Finding the thickness of a film with (100) faces that gives HfSi (Pnma) a target work function

Using r2SCAN+rVV10 in VASP, the thickness of a film with (100) faces was adjusted from run to run to bring the work function of HfSi (Pnma) to 2.766 eV, within 0.003 eV. Geometry relaxation was done separately with r2SCAN, and the resulting structures were used as they stood. The available settings are limited to 3.4, 6.8, 10.2 and 13.7 Å.

The search begins at 6.8 Å, which yields 2.861 eV.

Being too high, the first result leaves the direction open. A second run at 10.2 Å returns 2.771 eV.

That moved towards the target without reaching it. Going further, to 13.7 Å, yields 2.764 eV.

This meets the target within the tolerance, and the search finished after three runs.